Calculations with r2SCAN in the unnamed code are used to determine the pressure at which the mean nearest-neighbour distance of YbWSnO6 (P4mm) equals 1.967 Å, within 0.001 Å. It is assumed that runs are possible at 0, 3, 6 and 9 GPa and at no other settings.

A starting value of 1.991 Å is obtained at 0 GPa. It is known that pressure usually brings the atoms closer together. With the current value too high, the setting is therefore moved to 6 GPa, and 1.975 Å is obtained. If the last two points are joined by a straight line, the target is met at roughly 9.0 GPa. At 9 GPa, the nearest setting that can be used, the result is 1.967 Å. The target of 1.967 Å is thus met at 9 GPa, where 1.967 Å is obtained. In all, three runs were needed.

The table below lists the runs described above, in the order in which they were performed.

| pressure (GPa) | mean nearest-neighbour distance (Å) |
|---|---|
| 0 | 1.991 |
| 6 | 1.975 |
| 9 | 1.967 |